**Finding a crystal with a given minimum direct gap among crystals that contain selenium**

The aim of this search is to find which of 10 crystals that contain selenium has a minimum direct gap of 1.201 eV, within 0.070 eV. The minimum direct gap is calculated with PBEsol in Quantum ESPRESSO 7.5 for one candidate at a time.

Earlier calculations give the formation energy for each candidate, as shown in the following table.

\begin{tabular}{lr}
\hline
candidate & formation energy (eV/atom) \\
\hline
ZnSe (zinc blende) & -0.665 \\
Ba3GeSe4 (Pm-3m) & -1.454 \\
Ba3Te2Se (P-6m2) & -1.816 \\
SrSeO4 (F-43m) & -1.443 \\
Ge2TeSe (R3m) & -0.162 \\
Ga2Se2S (Cm) & -0.587 \\
CsInSe3 (P2\_1/c) & -0.706 \\
CaMgSc4Se8 (F-43m) & -1.635 \\
Zn5TeSe2S2 (R3m) & -0.630 \\
GaAgSe2 (I-42d) & -0.410 \\
\hline
\end{tabular}

Among crystals that contain selenium, earlier results show that those with a higher formation energy mostly have a smaller minimum direct gap. This trend guided the choice of candidates.

As a starting point, Zn5TeSe2S2 is calculated, giving a minimum direct gap of 0.318 eV.

Since the result lies below the target, the next candidate should have a lower formation energy. This is Ba3GeSe4, with −1.454 eV/atom, and its calculation gives 1.244 eV.

Since this lies within the tolerance, the crystal in question is the one sought, and the search stops after two runs.